My target is a density of 5.176 g/cm³ for TiN (rock salt), with a tolerance of 0.009 g/cm³. I vary the biaxial strain in the (001) plane and calculate each setting with PBE in Quantum ESPRESSO 7.5. My runs are restricted to 0, +0.75, +1.5 and +2.25 %.

My first calculation was at 0 %. The result is 5.364 g/cm³.

The value so far was too high. Since stretching a crystal usually lowers its density, I moved to +1.5 %, on the side this points to, and obtained 5.241 g/cm³.

Drawing a straight line through the last two results, I estimate the target at roughly +2.29 %. I ran the closest available setting, +2.25 %, and got 5.179 g/cm³.

This is within the tolerance, so I stopped the search after three runs.